Using VASP 6.6.1 with PBEsol, the elastic constant C44 was computed candidate by candidate to find which of 12 crystals that contain bismuth comes to 63.8 GPa within 3.0 GPa. Listed below is the volume per atom for each candidate, as known from earlier calculations.

| candidate | structure | volume per atom (Å³) |
|---|---|---|
| LiBiF6 | R-3 | 13.6 |
| K3Bi | Fm-3m | 39.1 |
| CuAgPdBi | F-43m | 17.5 |
| Rh2Bi | antifluorite | 19.1 |
| BaCaLi2Bi2 | P-3m1 | 28.4 |
| AgBiPI | R3m | 25.7 |
| Al3GaBiAs3 | R3m | 24.9 |
| NaLi2LaBi2 | P-3m1 | 25.2 |
| Sc2InBiN4 | P4/mmm | 13.0 |
| AlFeBi2O6 | R3 | 11.7 |
| LaSc2BiO6 | R3 | 13.4 |
| LuAl2BiO6 | Fm-3m | 10.1 |

The choice of candidates was guided by earlier results for crystals that contain bismuth, in which those with a larger volume per atom mostly show a lower elastic constant C44.

To begin, Sc2InBiN4 is taken, giving an elastic constant C44 of 84.2 GPa.

As the value is above the target, CuAgPdBi is chosen next for its larger volume per atom of 17.5 Å³, and it gives 22.6 GPa.

Joining the last two results by a straight line gives an estimated volume per atom of about 14.5 Å³, and LiBiF6, with 13.6 Å³, is the closest candidate left. Its result is 20.5 GPa.

The result for LiBiF6 moved away from the target, contrary to the rule of thumb, so the volume per atom is evidently not all that counts. Since the value falls short, a candidate with a smaller volume per atom comes next. That is LaSc2BiO6 (13.4 Å³), which gives 64.5 GPa.

Hence this crystal is the one being looked for, and no further candidates need to be examined.